The aim is to find, among 13 films with (110) faces, one whose ionisation energy equals 5.049 eV within 0.090 eV. Candidates are calculated one at a time with LDA, using the unnamed code. The band gap of each candidate is known from earlier calculations and is listed below.

| candidate | crystal structure | film | band gap (eV) |
|---|---|---|---|
| SiS2(110) | I-42d | 13.3 Å | 2.2 |
| AlAgTe2(110) | I-42d | 13.2 Å | 1.4 |
| PbTe(110) | rock salt | 18.1 Å | 0.6 |
| In4Se3(110) | Pnnm | 9.3 Å | 0.2 |
| GaSb(110) | zinc blende | 12.8 Å | 0.4 |
| AlN(110) | zinc blende | 9.2 Å | 2.7 |
| In3Sb2P(110) | – | 14 Å, P at the surface | 0.3 |
| Sn(110) | diamond | 4.7 Å, H-capped | 1.3 |
| Ga2SbAs(110) | – | 9 Å, As at the surface | 0.6 |
| SiO2(110) | rutile | 8.9 Å | 3.6 |
| InSb(110) | zinc blende | 18.2 Å | 0.3 |
| BN(110) | zinc blende | 3.8 Å | 0.4 |
| Ga2SbP(110) | – | 9 Å, P at the surface | 0.3 |

For films with (110) faces, earlier results indicate that the ionisation energy is mostly higher where the band gap is larger. This trend guides the search. As the first candidate, PbTe(110) has an ionisation energy of 4.873 eV. Being below the target, the result calls for a larger band gap. The next candidate, AlAgTe2(110) at 1.4 eV, gives 5.511 eV. Since the result exceeds the target, the next candidate has a smaller band gap. This is Sn(110) (1.3 eV), which gives 5.013 eV. It is the crystal that was looked for, and the search ends here.